The task is to find, among 9 crystals of space group Ima2 that contain selenium, a crystal with a volume per atom of 29.7 Å³, within 0.2 Å³. The volume per atom is computed for one candidate after another, using SevenNet-0 in SevenNet. We already have the mean atomic mass for each crystal. It is shown in the table.

| candidate | mean atomic mass (u) |
|---|---|
| WSnSeS3 | 79.6 |
| CdSnTeSe | 109.4 |
| PtSnSeS3 | 81.5 |
| ZnCdTeSe | 96.1 |
| Sn2SeS3 | 68.8 |
| HgSnTeSe | 131.5 |
| GeSnSeS3 | 61.1 |
| MgSnTeSe | 87.4 |
| Cd2SeS | 84.0 |

Earlier results for crystals of space group Ima2 that contain selenium show a trend. Those with a higher mean atomic mass mostly have a larger volume per atom. We use this to guide the choice.

A first calculation for GeSnSeS3 yields a volume per atom of 23.5 Å³.

This is too low. So we choose a crystal with a higher mean atomic mass: ZnCdTeSe, with 96.1 u. It gives 29.7 Å³.

This is within the tolerance. So this crystal is the one we were looking for.